At which biaxial strain in the (010) plane does In2SiGeO7 (Cm) attain a minimum direct gap of 2.33 eV, within a tolerance of 0.02 eV? Calculations with PBE in Quantum ESPRESSO are used to answer this. Runs can be carried out at -2.4, -1.2, 0, +1.2 and +2.4 % only.

The search begins at 0 %, where the result is 2.24 eV. This is too low. Since a single run does not show in which direction to move, a second run is made at +1.2 %, giving 2.16 eV. A straight line through the last two runs reaches the target at about -1.3 %. The nearest available setting is -1.2 %, which gives 2.32 eV. The result matches the target within the tolerance, and the workflow stops after three runs.